**Tuning the strain normal to the plane of K2CaC2O6 (R-3m) by biaxial strain in the (0001) plane**

The aim is to find the biaxial strain in the (0001) plane at which the strain normal to the plane of K2CaC2O6 (R-3m) reaches -3.3 %, within 0.4 %. This is determined from r2SCAN calculations in VASP. Only the following settings can be computed: -3, -1.5, +1.5 and +3 %.

The first run, at +1.5 %, gives -1.8 %. The next run uses +3 % and gives -3.4 %. It was chosen because the value so far is too high and a crystal that is stretched in a plane usually gets thinner across it. This meets the target within the tolerance. The search ends after two runs. Interpolated between the runs, the setting for exactly -3.3 % is about +2.91 %.